Among 12 crystals that contain niobium, a crystal with a formation energy of -0.84 eV/atom, within 0.10 eV/atom, is sought. Candidates are calculated one after the other with PBE in CP2K 2026.2.

The mean nearest-neighbour distance of each candidate, as known from earlier calculations, is listed in the following table.

| candidate | mean nearest-neighbour distance (Å) |
|---|---|
| Ta4NbC5 (I4/mmm) | 2.225 |
| Li2TaNbO6 (P4/m) | 2.058 |
| Zr2HfNbS8 (Pmm2) | 2.535 |
| Ta3Nb2C5 (I4/mmm) | 2.231 |
| NbWSiC (Pmm2) | 2.318 |
| Zr2Ta3NbSn2 (Pm) | 2.776 |
| TaNbCN (Pmm2) | 2.242 |
| TaNb3Bi2As2 (Cm) | 2.691 |
| BaSrNb2O6 (P4/mmm) | 2.216 |
| Nb3W2Si3 (P6_3/mcm) | 2.597 |
| Nb3VO8 (C222) | 1.987 |
| TaNbC2 (Pmmn) | 2.218 |

The selection is guided by a trend seen in earlier results for crystals that contain niobium: where the mean nearest-neighbour distance is larger, the formation energy is mostly higher as well.

A first calculation was made for Nb3VO8, giving -2.41 eV/atom.

To bring the result up, a candidate with a larger mean nearest-neighbour distance is needed. The next calculation is for NbWSiC, with a mean nearest-neighbour distance of 2.318 Å, and gives -0.06 eV/atom.

A linear estimate from the last two results places the target near a mean nearest-neighbour distance of 2.208 Å. The closest remaining candidate is BaSrNb2O6, at 2.216 Å, for which -2.83 eV/atom was obtained.

Drawing a straight line through the last two results gives a mean nearest-neighbour distance of about 2.289 Å for the target. Among those left, TaNbCN (2.242 Å) is nearest, and it yielded -0.78 eV/atom.

With this result, the crystal sought is identified, and the search is stopped.